Here we look for a crystal among 11 crystals that contain titanium with a mean nearest-neighbour distance of 2.59 Å, within 0.03 Å, calculating the mean nearest-neighbour distance with PET-MAD-S 1.6 in UPET 0.3.1 candidate by candidate. The table below gives the known mean atomic mass for each candidate.

```
candidate	mean atomic mass (u)
Ti3TaSi3Ge (Pmm2)	60.18
Ti2GeO6 (C2)	29.37
ZrTi2C3 (I4/mmm)	37.17
TiH (P4_2/mmc)	24.44
TiGe (NiAs type)	60.25
Ti3V2N5 (R-3m)	31.55
Ti2SiSn (Pmn2_1)	60.63
Hf3TiO8 (P2/m)	59.28
NaLaTi2O6 (P4/mmm)	35.36
TiS (NiAs type)	39.96
TiSnPb2S6 (Amm2)	77.33
```

Among crystals that contain titanium, a higher mean atomic mass has mostly gone with a larger mean nearest-neighbour distance in earlier results. That is a useful guide for picking the next candidate.

First up is ZrTi2C3, with a result of 2.16 Å. That is too low, so the next candidate has a higher mean atomic mass: Ti2SiSn, with 60.63 u. It gives 2.61 Å. So this is the crystal in question, and the search stops after two runs.